This search looks among 11 crystals of space group P6_3/mmc for one with a longitudinal speed of sound of 6.9 km/s, within 0.2 km/s. Candidates are calculated one by one with PET-OMat-S in UPET.

Earlier calculations give the volume per atom of each candidate. The table lists these values.

```
candidate	volume per atom (Å³)
Zr3CN2	12.5
Ti3TaC2	13.0
YTi2N	16.7
Ti4CrN3	11.1
HfCu3	14.6
Hf2AlN	15.8
Zr2AgC	17.4
VWN2	9.4
InCo2	14.1
SrRhAs	23.8
Au	18.0
```

Among crystals of space group P6_3/mmc, a larger volume per atom mostly goes with a lower longitudinal speed of sound. This follows from earlier results and guides the search.

We start with Zr3CN2, which gives 7.7 km/s.

The result is above the target. The next choice is HfCu3, with a larger volume per atom of 14.6 Å³. It gives 4.0 km/s.

A linear estimate from the last two results gives a volume per atom of about 13.0 Å³. The closest remaining candidate is Ti3TaC2, at 13.0 Å³. It gives 5.8 km/s.

The search is complete, and it found nothing. Following the search rule, the wanted crystal should have a volume per atom from 12.5 Å³ to 13.0 Å³. Not one of the untried candidates lies in this span. Over three runs, the closest value was 7.7 km/s, for Zr3CN2.